On the pressure at which Y2MgGeS6 (P-6m2) attains a prescribed lattice parameter c

Calculations with VASP 6.6.1, using PBE, are employed to determine the pressure at which the lattice parameter c of Y2MgGeS6 (P-6m2) equals 14.7919 Å to within 0.0400 Å. Calculations are, however, available only at 0, 2, 4 and 8 GPa, so the answer must be drawn from these settings alone.

At 0 GPa, the calculation yields 15.2824 Å. Because pressure usually shortens the lattice parameters, a value that is too high indicates which side of the range to explore. The next run, at 4 GPa, yields 14.7986 Å. After two runs, the setting 4 GPa yields 14.7986 Å, which satisfies the target of 14.7919 Å.